## Screening of crystals of space group P-6c2 for volume per atom

This memo describes a search among 16 crystals of space group P-6c2 for one with a volume per atom of 13.80 Å³, within 0.20 Å³. Candidates are calculated one by one with PBE+U in VASP. For all candidates, the mean atomic mass is available in advance, as given in the following table.

| candidate | mean atomic mass (u) |
|---|---|
| RbZn3NiF9 | 36.5 |
| KNiHg3F9 | 62.2 |
| Be3TlNiF9 | 32.9 |
| RbTaMn3O9 | 41.1 |
| CsMnBe3F9 | 27.6 |
| Gd5Pb3C | 157.8 |
| NaNiAs3O9 | 32.2 |
| KBe3CoF9 | 21.1 |
| RbMg3NiF9 | 27.7 |
| CsZn3FeF9 | 39.7 |
| NaMnP3O9 | 22.5 |
| RbZn3FeF9 | 36.3 |
| BaCr4O9 | 35.0 |
| KMnZn3F9 | 32.9 |
| CsBe3NiF9 | 27.8 |
| RbBe3CoF9 | 24.5 |

For crystals of space group P-6c2, earlier results indicate that the volume per atom is mostly larger where the mean atomic mass is higher. This trend is used to select the next candidate.

The initial candidate is KBe3CoF9, which gives 13.50 Å³. To raise the result, the next crystal has a higher mean atomic mass: RbBe3CoF9, at 24.5 u. Its calculation gives 13.96 Å³. This is the crystal that was sought, and the search ends.